Here 11 crystals of three elements are searched for a mean nearest-neighbour distance of 2.537 Å, within 0.050 Å. PBE runs in VASP take them one after another. Candidates with their known mean atomic mass:

| candidate | mean atomic mass (u) |
|---|---|
| BaTiO3 (R-3) | 46.6 |
| PdPtTe2 (P-3m1) | 139.2 |
| HgCdSe2 (P-4m2) | 117.7 |
| Ba3Mg2Bi3 (P-4m2) | 135.9 |
| ZnPbO2 (P3_121) | 76.1 |
| Ti3TaN4 (P-3m1) | 47.6 |
| GaHgO2 (Cmmm) | 75.6 |
| AlCoCu2 (R3m) | 53.3 |
| PbZrO3 (R3m) | 69.3 |
| ZrTi2C3 (P-3m1) | 37.2 |
| In2BrCl (P4/mmm) | 86.2 |

For crystals of three elements, a higher mean atomic mass has mostly come with a larger mean nearest-neighbour distance in earlier results, and the choice uses this.

Starting with PdPtTe2 gives 2.818 Å. The last result is above the target, so the search moves to a lower mean atomic mass. HgCdSe2, with 117.7 u, gives 2.695 Å. Linear estimate from the last two results: a mean atomic mass near 90.1 u. Of the remaining candidates, In2BrCl, at 86.2 u, comes nearest. Result: 3.379 Å. The rule of thumb fails for In2BrCl, whose result drifted from the target. More than mean atomic mass is at work. To bring the value down, the next candidate has a lower mean atomic mass: ZrTi2C3 (37.2 u). It returns 2.219 Å. A straight line through the last two results puts the target at a mean atomic mass of about 50.6 u. Closest among those left is AlCoCu2 (53.3 u), which gives 2.516 Å. The search ends here, after five runs. This crystal is the one sought.